This search covers 11 crystals that contain antimony. The target is an estimated Vickers hardness of 4.0 GPa, with a tolerance of 0.1 GPa, and I calculate the candidates singly with PET-MAD-S 1.6 in UPET 0.3.1.

Before choosing, I collected the mean nearest-neighbour distance of each candidate from earlier calculations, as shown in the following table.

| candidate | mean nearest-neighbour distance (Å) |
|---|---|
| In4Sb3P (P-43m) | 2.69 |
| GaIn3SbP3 (Pm) | 2.51 |
| Ga4SbAs2P (P3m1) | 2.45 |
| Al3B3Sb5P (P3m1) | 2.32 |
| Al3In2Sb5 (Imm2) | 2.70 |
| InBSbP (P3m1) | 2.19 |
| Ga5SbAsP3 (R3m) | 2.40 |
| Ga5InSb6 (P3m1) | 2.67 |
| AlGaIn2Sb4 (R3m) | 2.70 |
| Al4Sb2AsP (P3m1) | 2.51 |
| Al3GaSb3P (Cm) | 2.53 |

Earlier results for crystals that contain antimony indicate that the estimated Vickers hardness tends to be lower when the mean nearest-neighbour distance is larger, so I chose candidates with this in mind. The first calculation, for AlGaIn2Sb4, gives 3.5 GPa. The value is too low. So the next pick is Ga5InSb6, whose mean nearest-neighbour distance is smaller, at 2.67 Å. It gives 4.0 GPa. This crystal meets the target of 4.0 GPa, and I stopped the search here.